The band gap of TaNbO5 (P2_1/m) was to be brought to 2.04 eV, within 0.03 eV, by choosing the thickness of a film with (010) faces. Each run used PBEsol in VASP 6.6.1. Runs were possible only at 3.8, 5.7, 7.7 and 9.6 Å.

At 3.8 Å, the first run gave 2.75 eV.

The search opened at an extreme setting. The value there exceeded the target, so the next run moved inward to 5.7 Å, which yielded 2.44 eV.

The result moved toward the target but fell short. A run further on, at 7.7 Å, gave 2.41 eV.

The value approached the target without reaching it, so 9.6 Å was tried next. It returned 2.06 eV.

As this lay within the tolerance, the search stopped here, having used four runs.